The goal is to find the pressure that gives AlN (zinc blende) a volume per atom of 10.04 Å³, within 0.06 Å³. Calculations with r2SCAN in the unnamed code are used for this. The set of possible settings is 0, 0.9, 2.1, 4.5, 9, 22.5 and 30 GPa, and no others can be run.

The first calculation is at 0.9 GPa. The result is 10.39 Å³.

So far the result is too high. Since pressure lowers the volume per atom, the next setting should be 2.1 GPa. The run with 2.1 GPa gives 10.33 Å³.

A linear estimate from the last two runs puts the target near 7.90 GPa. The closest setting I can use is 9 GPa. The result there is 10.02 Å³.

The result matches 10.04 Å³ within the tolerance. So the search stops after three runs.

The next table summarizes the runs. Each row is one run, in the order it was made.

| pressure (GPa) | volume per atom (Å³) |
|---|---|
| 0.9 | 10.39 |
| 2.1 | 10.33 |
| 9 | 10.02 |